For Mo2Se3S (P3m1), the strain along [0001] under uniaxial stress giving a density of 6.939 g/cm³ within 0.010 g/cm³ is located with PET-OMAD-S+D3(BJ) calculations in UPET. Runs are restricted to 0, +1.2, +2.4 and +3.6 %, and no other settings can be used.

Starting at 0 %, the result is 7.074 g/cm³. It is known that stretching a crystal usually lowers its density. With the current value too high, +2.4 % was therefore chosen next, and 6.935 g/cm³ was obtained. Since the target is reached within the tolerance, the search is complete. From interpolation between the runs, about +2.33 % would give exactly 6.939 g/cm³.